### Crystals of two elements: screening by band gap

Calculations with PBE0 in VASP are used to identify, among 13 crystals of two elements, a crystal with a band gap of 4.20 eV, within 0.30 eV. Candidates are taken one at a time. The crystal structures were relaxed beforehand with PBE, a different method from the one used for these values. The table below lists each candidate together with its mean atomic mass, which is already known.

```
candidate    structure  mean atomic mass (u)
BN            wurtzite                  12.4
GeTe               R3m                 100.1
Si3Ge7             R3m                  59.3
ScF3              R-3c                  25.5
BaS          rock salt                  84.7
ScN           P6_3/mmc                  29.5
GaN        zinc blende                  41.9
HgSe            P3_221                 139.8
In2O3            P-3m1                  55.5
SnO2            P6_222                  50.2
SnO2            rutile                  50.2
BeO        zinc blende                  12.5
V2O5              R-3m                  26.0
```

Earlier results for crystals of two elements show that a higher mean atomic mass mostly goes with a smaller band gap. This tendency guided the choice of candidates. The first calculation, for BaS, yields a band gap of 3.86 eV. This result is too low, so a crystal with a lower mean atomic mass is taken next: Si3Ge7, with 59.3 u. It gives 1.53 eV. For Si3Ge7, the value departs from the target against the expected trend. This shows that other factors besides the mean atomic mass play a part. The search continues. Since the result is too low, ScF3 is chosen next for its lower mean atomic mass of 25.5 u. Its calculated value is 9.43 eV. The value exceeds the target. The next candidate therefore has a higher mean atomic mass: In2O3, at 55.5 u, which gives 2.65 eV. The value falls short of the target. The next candidate therefore has a lower mean atomic mass: ScN, at 29.5 u, which gives 2.23 eV. ScN does not follow the rule of thumb, as its result lies further from the target. Factors other than the mean atomic mass thus contribute. The search proceeds. To raise the result, a candidate with a lower mean atomic mass is selected: V2O5 (26.0 u), giving 4.08 eV. This crystal is therefore the one sought.